# Worked exercise: screening films that contain chlorine for a given ionisation energy

The target was an ionisation energy of 6.16 eV, with a tolerance of 0.07 eV, and the candidates were 8 films that contain chlorine. Each run used SCAN in VASP and covered a single candidate. The calculations started from structures that had been relaxed with PBE.

The table below lists the band gap of each candidate, taken from earlier calculations.

\begin{tabular}{lrrr}
\hline
candidate & crystal structure & film & band gap (eV) \\
\hline
BaBrCl(100) & P4/nmm & 7.4 Å & 5.3 \\
Cd2P3Cl(001) & C2/c & 11.3 Å & 0.2 \\
CsNaCl2(11-20) & R-3m & 11.1 Å & 4.9 \\
KCl(110) & rock salt & 13.5 Å & 5.1 \\
Cs6IClO2(11-20) & P-6m2 & 8.1 Å & 1.8 \\
Rb2TiCl6(111) & Fm-3m & 17.7 Å & 2.5 \\
CsCl(110) & rock salt & 22.5 Å & 4.8 \\
RbNaICl(110) & P4mm & 6.5 Å & 4.7 \\
\hline
\end{tabular}

Among films that contain chlorine, earlier results showed that the ionisation energy was mostly higher where the band gap was larger. The search followed this trend.

The search started with BaBrCl(100). Its ionisation energy was 7.43 eV. Since the last result was too high, a candidate with a smaller band gap was taken. For RbNaICl(110) (4.7 eV), 6.19 eV was obtained. The value was close enough to 6.16 eV, and the search stopped with this crystal.